## Choice of strain along [0001] under uniaxial stress for a target effective hole mass in Al3GaIn2N6 (P31m)

We look for the strain along [0001] under uniaxial stress at which Al3GaIn2N6 (P31m) has an effective hole mass of 0.494 mₑ, within 0.005 mₑ. The runs use PBE in VASP. Admissible settings: -2.4, -1.2, 0, +1.2 and +2.4 %. No intermediate values can be computed.

At 0 %, the first run yields 0.476 mₑ. Too low. To find the direction, a second run follows at -1.2 %, with the result 0.497 mₑ. The result lies within the tolerance, and the search stops here, after two runs. By interpolation between the runs, 0.494 mₑ lies at about -1.03 %.